### A search among point defects in crystals that contain silicon for a given maximum gap near the Fermi level

A maximum gap near the Fermi level of 2.864 eV, within 0.090 eV, is to be found among 10 point defects in crystals that contain silicon. Calculations with r2SCAN in the unnamed code are carried out for one candidate at a time. For each candidate, the distance to the site's neighbours has already been calculated. The values are given below.

| candidate | crystal structure | defect | mean distance to neighbours (Å) |
|---|---|---|---|
| SiN2 | Pa-3 | Se-doped, cell of 48 atoms | 2.07 |
| Si3Ge2SnN8 | Pm | Al-doped, cell of 42 atoms | 1.89 |
| CdCu2SiS4 | Pmn2_1 | Ag-doped, cell of 32 atoms | 2.54 |
| BaCuSi2P3 | P2_1/m | Al-doped, cell of 28 atoms | 2.39 |
| Cu2SiS3 | Cmc2_1 | As-doped, cell of 36 atoms | 2.31 |
| In2Si2O7 | Fd-3m | Ga-doped, cell of 44 atoms | 1.96 |
| SnSiO4 | Cmmm | 3.12% N | 2.06 |
| BeSiN2 | Pna2_1 | In-doped, cell of 32 atoms | 2.06 |
| HfSiC2 | P6_3mc | Ga-doped, +0.8% biaxial strain in the (0001) plane, cell of 32 atoms | 2.10 |
| SiSn6O8 | F-43m | 8.33% Bi | 2.17 |

Earlier results for point defects in crystals that contain silicon show that those with a larger distance to the site's neighbours mostly have a smaller maximum gap near the Fermi level. This is used to guide the choice of candidates.

For the first candidate, As-doped Cu2SiS3, the calculation gives 1.240 eV. Since the value falls short of the target, a candidate with a smaller distance to the site's neighbours is chosen, namely Se-doped SiN2 (2.07 Å). The calculation yields 2.515 eV. If the last two results are joined by a straight line, the target corresponds to a distance to the site's neighbours of about 2.00 Å. Among the remaining crystals, Ga-doped In2Si2O7, at 1.96 Å, lies nearest. It yields 2.440 eV. For Ga-doped In2Si2O7, the result departs from the target instead of approaching it. The distance to the site's neighbours therefore cannot be the sole guide, and the search goes on. A crystal with a smaller distance to the site's neighbours is needed because the last value is too low. The choice falls on Al-doped Si3Ge2SnN8 (distance to the site's neighbours 1.89 Å), which gives 2.824 eV. The result lies within the tolerance of the target, so this is the crystal that was looked for, and the search is concluded after four runs.